Task: find the share of Si replaced by Ge that gave Si (I4/mmm) a transverse speed of sound of 3.19 km/s, to within 0.07 km/s. The calculations were done with Tersoff in LAMMPS 22 Jul 2025. Runs could be carried out only at 0, 37.5, 62.5, 87.5 and 100 %, so the search was restricted to these settings.

We began at 37.5 % and obtained 3.52 km/s. The value was too high. Since one run could not tell us the direction, we tried 87.5 % next and obtained 3.00 km/s.

A straight line through the last two runs reached the target at about 69 %. The nearest available setting was 62.5 %, which gave 3.22 km/s. The value was within the tolerance of the target, which ended the search.